The goal is a minimum optical phonon frequency of 307.2 cm⁻¹, within 9.0 cm⁻¹. The candidates are 12 crystals that contain silicon. We calculate them one after the other with PBE, using Quantum ESPRESSO. Here is the bulk modulus for each candidate, taken from earlier calculations.

| candidate | structure | bulk modulus (GPa) |
|---|---|---|
| Si2N2O | Cmc2_1 | 131.3 |
| Si5SnC6 | P31m | 196.3 |
| ZrIrSi3 | I4mm | 149.1 |
| RuSi | P2_13 | 205.8 |
| WSiGe | I4mm | 193.4 |
| Si3N4 | Fd-3m | 292.4 |
| CrSi2 | P6_422 | 196.1 |
| Ca2Si | antifluorite | 37.1 |
| SnSiO4 | C222_1 | 13.0 |
| Si3N4 | I-43d | 250.6 |
| La3InSi | Pm-3m | 37.3 |
| Zn3Si2GeN6 | P31m | 157.1 |

For crystals that contain silicon, earlier results show that a higher bulk modulus mostly goes with a higher minimum optical phonon frequency. We use this to pick the next candidate.

1. We start with Si2N2O. Its minimum optical phonon frequency comes out as 176.7 cm⁻¹.
2. The result is too low, so we go to a higher bulk modulus. The next candidate is Si3N4 (Fd-3m) (bulk modulus 292.4 GPa). We get 304.9 cm⁻¹.

This value is close enough to 307.2 cm⁻¹. We have found our crystal.